Out of 10 crystals of space group Cm, I looked for one with a minimum direct gap of 2.07 eV, within 0.10 eV. Each candidate was calculated in turn using PBE in VASP 6.6.1. The geometries come from an earlier relaxation with PBEsol.

The mean atomic mass of each candidate is already known and is listed in the table below.

| candidate | mean atomic mass (u) |
|---|---|
| Sc2InBN4 | 34 |
| AlGa4InAs2P4 | 58 |
| Al2GaInN4 | 37 |
| Al2SiGeO7 | 24 |
| SiGeN2O | 29 |
| ZnCdSe2 | 84 |
| Si2Ge | 43 |
| Si7Ge5 | 47 |
| YSc5InN7 | 38 |
| Ag2P2Te3S3 | 76 |

In earlier results for crystals of space group Cm, the mean atomic mass and the minimum direct gap mostly move in opposite directions, with a higher mean atomic mass going with a smaller minimum direct gap, and this guided the choice. I began with Si2Ge, which gives 0.54 eV. As this is too low, a crystal with a lower mean atomic mass was needed, and Al2SiGeO7, at 24 u, gives 3.72 eV. The last two results give a linear estimate of about 34 u for the mean atomic mass. Among those left, Sc2InBN4 comes nearest at 34 u, and its result is 0.99 eV. A linear estimate based on the last two results suggests a mean atomic mass of about 30 u. Of the remaining crystals, SiGeN2O (29 u) lies nearest to this, and its result is 3.47 eV. The search therefore ended without a match. On the basis of the results so far and the rule guiding the search, the crystal being sought should have a mean atomic mass between 29 u and 34 u, yet none of the untried candidates falls within that range. The closest result was that of Sc2InBN4, at 0.99 eV.